To determine the strain along [100] under uniaxial stress at which LaYCu2Sb4 (P4mm) attains a uniaxial stress of 1.52 GPa, within 0.20 GPa, a series of PBEsol calculations was carried out in VASP 6.6.1. Only the settings -2.4, -1.2, +1.2 and +2.4 % can be examined, as the runs are restricted to these values.

The first calculation, at −2.4 %, gives −2.45 GPa. It is known that more stretching needs more tensile stress. As the result so far was too low, the search continued with +1.2 %, yielding 1.00 GPa. Since the change was in the right direction but too small, a run at +2.4 % follows, which gives 1.91 GPa. The neighbouring settings +1.2 % and +2.4 % enclose the target of 1.52 GPa, yet both results miss it by more than the tolerance. The best available choice is therefore +2.4 %, which gives 1.91 GPa. A straight line between the two results meets the target near +1.9 %.